**Crystals of space group R3m: looking for a given basal-plane product of resistivity and mean free path**

This search goes through 8 crystals of space group R3m to find one with a basal-plane product of resistivity and mean free path of 12.346 ×10⁻¹⁶ Ω m² within 0.200 ×10⁻¹⁶ Ω m². Candidates are calculated one by one using r2SCAN in the unnamed code. The table below lists the volume per atom of each candidate, taken from earlier calculations.

| candidate | volume per atom (Å³) |
|---|---|
| HfNbC | 15.187 |
| NbAlC | 12.611 |
| GaMo2C | 13.141 |
| ZrNbC | 15.611 |
| TiNbC | 13.672 |
| TiMoN | 12.139 |
| TaVMoC2 | 11.441 |
| ZrTaCN | 11.658 |

For crystals of space group R3m, earlier results suggest that the volume per atom and the basal-plane product of resistivity and mean free path rise together: a larger volume per atom mostly means a larger basal-plane product of resistivity and mean free path. The choice of candidate follows this rule.

We start with TaVMoC2, which gives 8.507 ×10⁻¹⁶ Ω m². The value is below the target, so we go to a larger volume per atom. GaMo2C, with 13.141 Å³, gives 9.012 ×10⁻¹⁶ Ω m². We are below the target. The next crystal, HfNbC, has a larger volume per atom (15.187 Å³) and gives 12.476 ×10⁻¹⁶ Ω m². Its value is close enough to 12.346 ×10⁻¹⁶ Ω m², which makes it the crystal we wanted. The search took three runs.